Task: find the pressure at which the band gap of KCl (rock salt) reaches 6.255 eV, within 0.030 eV. Each trial is an r2SCAN+D3(BJ) calculation in GPAW 26.7.0. You may choose from 0, 2, 4 and 8 GPa, and no other settings are possible.

The search begins at 4 GPa, which gives 6.493 eV. Next, to find out which way to move from a value that is too high, we run at 2 GPa: 6.248 eV. Since this is within the tolerance, no further runs are needed. In total the search took two runs. Between the runs, an interpolation puts the exact value of 6.255 eV at about 2.06 GPa.